We want to find the pressure at which Ti2TaNbN4 (P2/m) has a lattice parameter a of 5.269 Å, give or take 0.003 Å. To get there, we run vdW-DF-cx in SIESTA 5.4.2. Keep in mind that the choices are 0, 4, 8 and 12 GPa. We can't do a run at any other setting.

First try: 8 GPa, which gives 5.227 Å. The value so far is too low, and we know that pressure usually shortens the lattice parameters. That points us to 0 GPa, which gives 5.269 Å. So we're within the tolerance, and that ends the search.